Calculations with PBEsol0 in VASP 6.6.1 are used to find the shear strain between [0001] and [11-20] that brings the band gap of BaTiO3 (R3m) to 4.629 eV, within 0.010 eV. Relaxation of the crystal structures had been done with PBE before the present calculations. Calculations can be done at 0, +1.5, +3 and +4.5 % and at no other setting.

A first calculation at 0 % yields 4.709 eV. A value that is too high at the outermost setting leaves a single direction open. The search therefore continues with +1.5 % and obtains 4.627 eV. This is within the tolerance, and the search ends. Between the runs, an interpolation gives about +1.46 % as the setting for exactly 4.629 eV.